**Finding the biaxial strain in the (0001) plane that gives Ga6PN5 (P31m) a chosen density**

At which biaxial strain in the (0001) plane does the density of Ga6PN5 (P31m) come to 5.697 g/cm³, within 0.009 g/cm³? This is answered with PBEsol in VASP. The calculations cover only the settings 0, +0.5, +1 and +1.5 %.

At 0 %, the first run gives 5.717 g/cm³.
So far the value is too high. It is known that stretching a crystal usually lowers its density. The search therefore moves to +1 %, which gives 5.631 g/cm³.
The target lies between the results at 0 % and +1 %. So the next run is at +0.5 %, between the two. It gives 5.673 g/cm³.
Neither 0 % nor +0.5 % reaches 5.697 g/cm³ within the tolerance, though the target lies between their results. These two settings are neighbours, so no setting fits. Of the two, 0 % is closer, with 5.717 g/cm³. A straight line through both results meets the target near +0.23 %.